Which of 11 crystals of three elements has a minimum optical phonon frequency of 45.5 cm⁻¹, within 4.0 cm⁻¹? To answer this, I calculated the minimum optical phonon frequency of one candidate after another with PBEsol+D3(BJ) in SIESTA 5.4.2. The table below gives the bulk modulus of every candidate, taken from earlier calculations.

```
candidate             bulk modulus (GPa)
In2SeS (R3m)                        35.8
Al2SbAs (R3m)                       64.4
RbLaF4 (R-3m)                       50.5
LaAgF4 (R-3m)                       71.2
Al3As2P (Imm2)                      79.0
Al5As2P3 (I-4m2)                    82.8
MgSnN2 (P3m1)                      122.2
AlIn5P6 (P3m1)                      72.6
MgCd4Se5 (I-4m2)                    55.5
LiCuS (half-Heusler)                83.6
Zn2PBr (P3m1)                       46.9
```

For crystals of three elements, earlier calculations show that the minimum optical phonon frequency mostly rises with the bulk modulus: a higher bulk modulus usually comes with a higher minimum optical phonon frequency. This guided my choice.

The minimum optical phonon frequency of LiCuS, the first candidate, is 210.3 cm⁻¹. The value is above the target. Moving to a lower bulk modulus, I calculated Zn2PBr, whose bulk modulus is 46.9 GPa, and found 61.2 cm⁻¹. Linearly, the last two results suggest a bulk modulus of roughly 43.0 GPa. The nearest remaining candidate, In2SeS (35.8 GPa), gives 41.5 cm⁻¹. The search therefore ends here, with this crystal as the one sought.